At what biaxial strain in the (0001) plane does the elastic constant C13 of Si (P6_3/mmc) reach 24 GPa, within 1 GPa? To be settled by PBEsol calculations in Quantum ESPRESSO 7.5. Possible settings for the runs: 0, +1, +2 and +3 % only.

Run 1, at 0 %, gives 38 GPa. An end setting was used first and its value is too high. Only one side is left to search, and +1 % comes next, with 33 GPa. A straight line through the last two runs reaches the target at about +2.8 %. Nearest available setting is +3 %, which gives 24 GPa. This is close enough to 24 GPa, so the search ends here, after three runs.